Crystals of four elements screened for a target maximum zone-centre phonon frequency without LO shift

Out of 11 crystals of four elements, one with a maximum zone-centre phonon frequency without LO shift of 678.8 cm⁻¹ is wanted, within 30.0 cm⁻¹. The maximum zone-centre phonon frequency without LO shift of each candidate is calculated separately, with SevenNet-0 in SevenNet 0.13.0. From earlier calculations, the volume per atom is already known for each candidate. The values are as follows.

```
candidate	structure	volume per atom (Å³)
NbCrS2O10	P4	12.010
Ba3Ti2SnO9	P-3m1	13.632
CaMnIrP2	I-4m2	15.392
MgIn2SnO6	P-6m2	13.100
FeNi3Pd3Pt	P-4m2	13.435
NaNb2AgO6	R3	12.731
BaPbBr2F2	R-3m	29.373
Sr2SnPbO6	Pmm2	14.984
HfCd2PbO6	I4/m	13.668
Bi4SbIO4	C2/m	21.860
TaNbAs2P2	Cm	17.501
```

In earlier results for crystals of four elements, the volume per atom and the maximum zone-centre phonon frequency without LO shift mostly move in opposite directions, so that a larger volume per atom tends to mean a lower maximum zone-centre phonon frequency without LO shift. The candidates are picked with this in mind.

Starting with Bi4SbIO4, the calculated maximum zone-centre phonon frequency without LO shift is 360.0 cm⁻¹.

The result is below the target. We therefore move to a crystal with a smaller volume per atom, namely CaMnIrP2 (15.392 Å³), which gives 379.2 cm⁻¹.

Since the value is too low, the next choice is NbCrS2O10, with a smaller volume per atom of 12.010 Å³. The result is 1120.2 cm⁻¹.

A linear estimate from the last two results places the target near a volume per atom of 14.025 Å³. The closest remaining candidate is HfCd2PbO6 (13.668 Å³), which gives 783.3 cm⁻¹.

This is too high, so the next candidate has a larger volume per atom: Sr2SnPbO6, whose volume per atom is 14.984 Å³. It gives 662.1 cm⁻¹.

With this result, the search for a crystal near 678.8 cm⁻¹ is complete.